The task is to find, among 8 films that contain oxygen, the one with an electron affinity of 3.980 eV within 0.090 eV. Calculations with vdW-DF in SIESTA treat the candidates one by one. The crystal structures come from an earlier relaxation with a different method, PBE. Earlier calculations provide the band gap of every candidate. The table shows these values.

| candidate | crystal structure | film | band gap (eV) |
|---|---|---|---|
| PbSbAsO6(11-20) | P312 | 5.2 Å | 2.7 |
| TiO2(001) | rutile | 5.9 Å | 2.7 |
| Ba2CaMoO6(110) | Fm-3m | 6.0 Å | 2.5 |
| Al2O3(0001) | R-3c | 4.4 Å | 3.4 |
| V2Cd2O7(110) | C2/m | 16.6 Å | 2.6 |
| AlGaO3(100) | C2/m | 17.7 Å | 3.1 |
| MgGeO3(001) | C2/c | 10.3 Å | 2.1 |
| BiVO4(110) | I4_1/amd | 7.8 Å | 2.2 |

In earlier results for films that contain oxygen, the electron affinity is mostly smaller when the band gap is larger. The candidates are chosen with this in mind. The search starts with V2Cd2O7(110), whose electron affinity comes out at 4.605 eV. The result exceeds the target. The search moves to a larger band gap and takes PbSbAsO6(11-20) (2.7 eV), which gives 3.972 eV. This matches the target of 3.980 eV, and the search ends after two runs.